Searching among crystals that contain sulfur for a given density

Among 12 crystals that contain sulfur, we look for one with a density of 1.87 g/cm³, within 0.30 g/cm³. The density is calculated with WC in SIESTA 5.4.2 for one candidate after another.

Each candidate's mean atomic mass is already available. The table below collects these values.

| candidate | mean atomic mass (u) |
|---|---|
| ZrTiS4 (P2_12_12) | 45 |
| Li2S (antifluorite) | 15 |
| MgCd2Se2S (P3m1) | 73 |
| TaWTe3S (Pm) | 130 |
| CsLi3S2 (P-3m1) | 36 |
| CsRbSCl6 (P4_2/mmc) | 51 |
| Hg2SeS (R-3m) | 128 |
| Mg3Cd3Se2S4 (Cm) | 58 |
| MoTeS (F-43m) | 85 |
| CsInS2 (I4/mcm) | 78 |
| MgIn2S4 (spinel) | 55 |
| FeHS2 (Pnnm) | 30 |

To choose the next candidate, we use a trend seen in earlier results for crystals that contain sulfur: where the mean atomic mass is higher, the density is mostly higher as well.

The first candidate is MoTeS, and its density comes out as 6.46 g/cm³. Since we are above the target, we choose a crystal with a lower mean atomic mass. Li2S, at 15 u, gives 1.63 g/cm³. That is close enough to the target of 1.87 g/cm³, so this crystal is our answer.